### Finding a crystal with a given density among crystals of space group P4/mmm that contain nickel

Which of 13 crystals of space group P4/mmm that contain nickel has a density of 6.07 g/cm³, within 0.10 g/cm³? The density is calculated for one candidate at a time, with PBEsol in the unnamed plane-wave code.

For every candidate, the mean atomic mass is already available:

| candidate | mean atomic mass (u) |
|---|---|
| Mn4Co3Ni | 57 |
| AlNi2Cu | 52 |
| Ca2Ni2O5 | 31 |
| Al4Ni3Ag | 49 |
| NbAl5Ni4 | 46 |
| Al2CoNi | 43 |
| ZnNiCu2 | 63 |
| Fe2CoNi | 57 |
| ZnNi | 62 |
| Ga2Ni2N | 54 |
| AlNi | 43 |
| NiPd2Sn | 98 |
| Al5Ni2PtRu2 | 65 |

Earlier results for crystals of space group P4/mmm that contain nickel show that a higher mean atomic mass mostly goes with a higher density. We use this to choose. The first candidate is Al4Ni3Ag. Its density comes out as 6.40 g/cm³. The value is too high. A lower mean atomic mass should help, so we try NbAl5Ni4 (46 u). It gives 6.08 g/cm³. This crystal matches the target. The search ends.